The goal is to find the strain along [110] under uniaxial stress at which the volume per atom for TiCdCu2Te4 (I-42m) comes to 28.902 Å³, within 0.008 Å³. I ran PET-MAD-S 1.6 calculations in UPET 0.3.1 at several settings. We can only run at -1, -0.5, 0, +0.5 and +1 %, which means the closest match among those is the best we can report.

I started at 0 % and got 28.949 Å³. The current value is too high, and stretching a crystal usually gives it more volume. That makes -0.5 % the sensible next step. It gave 28.907 Å³. That sits within the tolerance of the target, so no further runs are needed. Total: two runs.